For FePt (P4/mmm), which pressure gives a mean nearest-neighbour distance of 2.5789 Å within 0.0010 Å? Calculations with MEAM in LAMMPS answer this. The calculations cover 0, 1.5, 3 and 6 GPa. No other settings are available.

Start at 1.5 GPa. Result: 2.5853 Å.

Current result: too high. From physics, pressure usually brings the atoms closer together. So the search moves to 6 GPa. Result: 2.5654 Å.

A linear estimate puts the target near 2.9 GPa. The run at 3 GPa, the nearest available, gives 2.5784 Å.

This falls within the tolerance, and the search is done.